## Looking through crystals of space group R3 for a suitable band gap

Using FLEUR with PBEsol, the band gap is calculated for one candidate at a time, to find which of 11 crystals of space group R3 has a value of 3.4 eV, within 0.1 eV. Before these calculations, the crystal structures were relaxed with r2SCAN, which is another method. The following table gives the mean atomic mass of all candidates, which is known beforehand.

```
candidate  mean atomic mass (u)
Si7Sn                     39.41
Cd2SiGeO6                 42.15
AlGa3O6                   33.21
GaIn6Sb7                 115.07
Sc2AlInO6                 32.77
YIn3O6                    52.94
Co3PtSi4                  60.53
YSc2InO6                  38.96
Ag3SBr                    87.11
GaIn3S6                   60.65
Ga2AsN3                   42.73
```

For crystals of space group R3, previous calculations suggest that a higher mean atomic mass usually goes together with a smaller value of the band gap. The search made use of this trend.

For the first candidate, GaIn3S6, the calculated band gap is 0.3 eV.

Since the result is below the target, a crystal with a lower mean atomic mass is chosen next. This is Sc2AlInO6, whose mean atomic mass is 32.77 u, and it gives 3.8 eV.

The last two results give a straight line. The target lies at a mean atomic mass of about 35.96 u. Of the candidates left, AlGa3O6 is closest (33.21 u). It gives 3.3 eV.

This matches the target of 3.4 eV within the tolerance, so the search among the crystals ends here.